### Number of layers as a means of setting the band gap of AlCl3 (C2/m)

At which number of layers does the band gap of AlCl3 (C2/m) attain 5.978 eV, within a tolerance of 0.020 eV? This question is addressed by r2SCAN+D3(BJ) calculations in the unnamed plane-wave code. In the present work, only the settings 1, 2, 3 and 4 layers were accessible to calculation.

The first run, at 2 layers, gives 6.080 eV. The value lies above the target. To establish the direction of change, a second run at 3 layers is made, giving 5.982 eV. This falls within the tolerance, and the search is accordingly concluded.